**Locating a desired elastic constant C12 among crystals that contain barium**

Which of 11 crystals that contain barium has an elastic constant C12 of 21.70 GPa, within 1.00 GPa? Candidates were calculated one after another with PBEsol in VASP.

The volume per atom of each candidate, known from earlier calculations, is listed in the following table.

| candidate | volume per atom (Å³) |
|---|---|
| BaMg2As2 (P-3m1) | 26.4 |
| Ba3GeTe4 (Pm-3m) | 39.2 |
| BaO (NiAs type) | 19.9 |
| BaLiCl3 (cubic perovskite) | 22.0 |
| BaGeF6 (R-3m) | 13.7 |
| BaMg2Tl (Heusler) | 27.8 |
| BaSrH4 (P4/mmm) | 18.4 |
| BaPbBi2 (P4/mmm) | 32.3 |
| BaCaC2O6 (R-3m) | 13.9 |
| Ba4As2O (I4/mmm) | 32.5 |
| BaLiSb (P6_3/mmc) | 30.7 |

In earlier results for crystals that contain barium, those with a larger volume per atom were mostly found to have a lower elastic constant C12, and the candidates were selected accordingly.

Starting with BaGeF6, we obtain an elastic constant C12 of 42.72 GPa. Next, BaLiCl3 was chosen for its larger volume per atom of 22.0 Å³, since the previous value was too high. It yields 21.59 GPa. This crystal is therefore the one sought, and the search ended after two runs.